Among 12 indium-doped crystals that contain carbon, one with a substitution energy of 3.45 eV is wanted. Results within 0.20 eV count as a match. The substitution energy comes from r2SCAN calculations in VASP 6.6.1, done for one candidate after another. Earlier calculations give the distance to the site's neighbours for every candidate. We collect them in the following table.

```
candidate,crystal structure,defect,mean distance to neighbours (Å)
Si5SnC6,Cm,"In-doped, cell of 36 atoms",2.181
SiGe2C3,Cm,"In-doped, cell of 36 atoms",2.212
Si4GeSn2C5,Pm,"In-doped, cell of 24 atoms",2.355
SnGeSiC,P6_3mc,"In-doped, cell of 32 atoms",2.528
Si5C3,P-43m,"In-doped, cell of 32 atoms",2.373
Si3Ge3SnC,Pmm2,"In-doped, cell of 32 atoms",2.622
Cr2AlC,P6_3/mmc,"In-doped, cell of 32 atoms",2.781
V2AlC,P6_3/mmc,"In-doped, cell of 32 atoms",2.841
ZrSiC2,R3m,"In-doped, cell of 28 atoms",2.313
Si3Sn2C,P3m1,"In-doped, cell of 24 atoms",2.652
Ge5C,I-4m2,"In-doped, cell of 30 atoms",2.661
Nb2MoCN2,P-6m2,"In-doped, cell of 24 atoms",2.298
```

We use a trend to guide the search. For indium-doped crystals that contain carbon, earlier results link a larger distance to the site's neighbours to a lower substitution energy in most cases. The first candidate is In-doped Si4GeSn2C5. Its substitution energy comes out as -0.39 eV. The last result is below the target. So I looked for a smaller distance to the site's neighbours. In-doped Si5SnC6 has a distance to the site's neighbours of 2.181 Å and gives 3.32 eV. This crystal meets the target. No further candidates need to be checked.